# Screening crystals that contain zinc for a target longitudinal speed of sound

The question is which of 14 crystals that contain zinc has a longitudinal speed of sound of 5.16 km/s, within 0.10 km/s. I calculate the longitudinal speed of sound with CHGNet 0.3.0 in the chgnet package, one candidate at a time. I start from the mean atomic mass, which is available for all candidates:

| candidate | mean atomic mass (u) |
|---|---|
| ZnS (wurtzite) | 48.72 |
| ZnGeN2 (P3m1) | 41.51 |
| HfZn2 (cubic Laves) | 103.08 |
| MgZnMo2O8 (P2) | 34.13 |
| TiZnNi3SiO8 (R3m) | 31.81 |
| ZnO (wurtzite) | 40.69 |
| LaZn (CsCl type) | 102.14 |
| ZnCd3S4 (P-43m) | 66.36 |
| ZnF2 (Pbcn) | 34.46 |
| ZnCdCo4O8 (F-43m) | 38.68 |
| ZnSnPF (P4/mmm) | 58.52 |
| ZnCd3Te4 (P-43m) | 114.13 |
| Zn2SeS (P-4m2) | 60.45 |
| ZnPt3 (Cu3Au type) | 162.66 |

Earlier results for crystals that contain zinc show that those with a higher mean atomic mass mostly have a lower longitudinal speed of sound. This relation guides the choice among the candidates.

The first calculation, for ZnCdCo4O8, gives a longitudinal speed of sound of 5.05 km/s. Below the target, so next comes ZnF2, whose mean atomic mass is lower at 34.46 u. It gives 5.16 km/s. That matches the target of 5.16 km/s, and the search ends after two runs.